The aim is to find the biaxial strain in the (10-10) plane at which the density of NiAs (NiAs type) reaches 8.03 g/cm³, to within 0.01 g/cm³. The density is calculated with LDA in CP2K. Calculations are available only at the following settings: -1.5, 0, +1.5 and +3 %.

Starting at 0 %, the result is 8.22 g/cm³.

It is known that stretching a crystal usually lowers its density. With the current value too high, the next run therefore uses +3 % and returns 8.03 g/cm³. As this falls within the tolerance, the search is complete.